At which strain along [100] under uniaxial stress does the volume per atom of Cd4PTe2Br (Pmm2) come to 34.13 Å³, within 0.01 Å³? Calculations with PBE in Quantum ESPRESSO 7.5 answer this. No values are stored for settings other than 0, +0.8, +1.6 and +2.4 %.

Starting at 0 % gives a value of 34.06 Å³. The value so far is too low. Since stretching a crystal usually gives it more volume, the next run uses +0.8 %, which gives 34.13 Å³. Since this lies within the tolerance of the target, no further runs are needed.